Candidates are calculated one after another until one has an ionisation energy of 7.2 eV, within 0.1 eV. The pool holds 9 films with (100) faces. The method is rSCAN in VASP 6.6.1. The structures used here come from an earlier relaxation with r2SCAN.

Earlier calculations give the band gap of each candidate. The table lists these values.

```
candidate	crystal structure	film	band gap (eV)
Ga5As3P2(100)	Imm2	7.9 Å	1.375
BSbO4(100)	I-4	7.2 Å	3.296
LaTaSiGeO8(100)	I-4m2	10.4 Å	3.014
AlIn2Sb3(100)	I-4m2	6.8 Å	0.319
GaB2N3(100)	Imm2	6.8 Å	2.399
GeO2(100)	rutile	11.1 Å	2.761
ZrSO(100)	P4/nmm	7.2 Å	2.176
BaCdAsF(100)	P4/nmm	8.8 Å	1.208
Al2Ga3Sb4As(100)	Imm2	8.6 Å	0.732
```

This search draws on earlier results for films with (100) faces. In those, the ionisation energy was mostly higher when the band gap was larger. The next candidate is chosen accordingly. Candidate one is Al2Ga3Sb4As(100). The calculated value is 5.0 eV. The target is higher. Hence ZrSO(100) is tried, whose band gap is larger at 2.176 eV. Its value is 6.2 eV. A result that is too low calls for a larger band gap. The candidate LaTaSiGeO8(100) has 3.014 eV. It yields 7.2 eV. This crystal is the one that was looked for.